To find which of 10 crystals that contain magnesium reaches an elastic constant C12 of 117.03 GPa (within 4.00 GPa), candidates were run one by one with PBEsol in the unnamed code.

Below are the candidates with their formation energy, obtained in earlier calculations.

| candidate | formation energy (eV/atom) |
|---|---|
| La3MgO (Pm-3m) | -1.2383 |
| MgZn2O3 (P6_3mc) | -1.8653 |
| MgZn5O6 (P3m1) | -1.6664 |
| Mg2SiSnO6 (R3) | -2.4598 |
| MgHfSe3 (R-3) | -1.2349 |
| MgAgSn (half-Heusler) | -0.1998 |
| MgCd5Se3S3 (P3m1) | -0.7130 |
| MgZnGeSnO6 (R3) | -1.8980 |
| Y3Mg2Zn (P-3m1) | -0.1593 |
| MgZnSe2 (R3m) | -0.9220 |

Within crystals that contain magnesium, the formation energy and the elastic constant C12 have tended to move in opposite directions: those with a higher formation energy mostly have a lower elastic constant C12. This informs the choice. Run 1: MgAgSn, with 51.84 GPa. That is too low, so a crystal with a lower formation energy is next: La3MgO, with a formation energy of -1.2383 eV/atom. It gives 36.66 GPa. La3MgO goes against the rule of thumb, showing that formation energy does not fully determine the result. Further candidates follow. With the result too low, the search moves to Mg2SiSnO6, whose formation energy is -2.4598 eV/atom, a lower value. It yields 135.77 GPa. The value is above target. A higher formation energy should help, so MgZnGeSnO6 (formation energy -1.8980 eV/atom) was run next and gives 137.67 GPa. Against expectation, MgZnGeSnO6 lands further from the target. Formation energy alone does not decide the outcome, and the search goes on. Next, MgZn5O6, picked for its higher formation energy of -1.6664 eV/atom because the last value was too high. It returns 119.86 GPa. This is the crystal the search was looking for, so it ends here.